The goal is a formation energy of -0.269 eV/atom, within 0.060 eV/atom, among 8 crystals of space group R-3m. Each candidate is calculated in turn, using LDA in CP2K.

Each candidate's mean atomic mass is known beforehand and given below.

| candidate | mean atomic mass (u) |
|---|---|
| CoNiSi2Ge2 | 53.18 |
| Ni3Pb2 | 118.10 |
| Sc2AlInN4 | 35.97 |
| VS2 | 38.35 |
| Bi2Te3 | 160.15 |
| Ti5C2N3 | 30.54 |
| CsMgCl3 | 52.71 |
| MgZnTe2 | 86.22 |

Guiding the search is a trend seen earlier in crystals of space group R-3m, whose members with a higher mean atomic mass mostly show a higher formation energy. A first run on Ni3Pb2 yields 0.077 eV/atom. With the result too high, we turn to CoNiSi2Ge2, which has a lower mean atomic mass (53.18 u). Result: -0.297 eV/atom. This crystal is the one sought, so the search ends after two runs.